At which strain along [11-20] under uniaxial stress does the mean nearest-neighbour distance of NbWTe4 (P-6m2) reach 2.770 Å, within 0.001 Å? Calculations with rev-vdW-DF2 in VASP are used to find out. The available settings are limited to -3, -2, -1 and 0 %.

At -2 %, the first result is 2.763 Å. So far the result is too low, and stretching a crystal usually moves its atoms apart. That points to 0 %, and the run there gives 2.770 Å. This result is within tolerance, and the search is done.